We run MACE with MACE-MPA-0 on Al2Ga2InSb5 (Imm2) and change the pressure until the density lands on 5.105 g/cm³, within 0.020 g/cm³. We can only run calculations at 0, 2, 4 and 6 GPa, so those are the settings we have to work with.

We begin with 0 GPa, which gives 4.914 g/cm³. Right now we are too low. Here the physics helps: pressure raises the density. That points us to 2 GPa, which gives 5.101 g/cm³. We now hit 5.105 g/cm³ within the tolerance, which finishes the search after two runs.